## Finding the biaxial strain in the (001) plane that gives CdTe (zinc blende) a chosen mean nearest-neighbour distance

For CdTe (zinc blende), which biaxial strain in the (001) plane gives a mean nearest-neighbour distance of 2.773 Å? Within 0.001 Å is close enough. Calculations with LDA in GPAW will tell. Calculations can be run at -2, -1, 0, +1 and +2 %, and at no other setting.

At +2 %, the starting point, the value is 2.779 Å.

So far the value is too high. Since stretching a crystal usually moves its atoms apart, the search moves to +1 %. The result is 2.773 Å. The result falls within the tolerance. No further runs are needed.